Out of 9 crystals that contain cobalt, I looked for one with a density of 9.569 g/cm³, within 0.200 g/cm³. Each candidate was calculated in turn using LDA in SIESTA 5.4.2.

The mean atomic mass of each candidate is already known and is listed in the table below.

| candidate | mean atomic mass (u) |
|---|---|
| Fe4Co3Pt (Im-3m) | 74 |
| CoNiRu2 (P3m1) | 80 |
| Co2RuSi6 (Immm) | 43 |
| CoNi2PtB4 (Pm) | 52 |
| HfCo2Si2 (I4/mmm) | 71 |
| Co2PtSi6 (Immm) | 53 |
| Ta2Co9Mo (R3m) | 82 |
| ScZrMnCo (P4mm) | 63 |
| TiCoGe (P-62m) | 60 |

For crystals that contain cobalt, earlier results suggest that a higher mean atomic mass usually goes with a higher density. This trend helped to decide which candidate to try next. The first candidate is CoNiRu2, and its density comes out as 11.257 g/cm³. As this is too high, a crystal with a lower mean atomic mass was needed, and Fe4Co3Pt, at 74 u, gives 10.807 g/cm³. The last two results give a linear estimate of about 57 u for the mean atomic mass. Among those left, TiCoGe comes nearest at 60 u, and its result is 7.628 g/cm³. Based on a straight line through the last two results, the mean atomic mass needed is about 69 u. The closest remaining candidate is HfCo2Si2 (71 u), giving 9.232 g/cm³. The closest result obtained was 9.232 g/cm³, for HfCo2Si2. According to the trend in the results and the guiding rule, a mean atomic mass between 71 u and 74 u would be needed, but no candidate left to try had a value in that range, and so the search was brought to an end at this point.